The question is at which biaxial strain in the (010) plane the density of TiTaN2 (Imm2) reaches 9.97 g/cm³, within 0.03 g/cm³. I answered it with calculations using PBEsol in SIESTA 5.4.2. Settings other than 0, +1, +2 and +3 % could not be run, so only those values are covered.

First try: +1 %, which gives 10.33 g/cm³.

Here the physics helps: stretching a crystal usually lowers its density. With the current value too high, the search moves to +3 %, giving 9.99 g/cm³. That meets the target: +3 % gives 9.99 g/cm³, after two runs.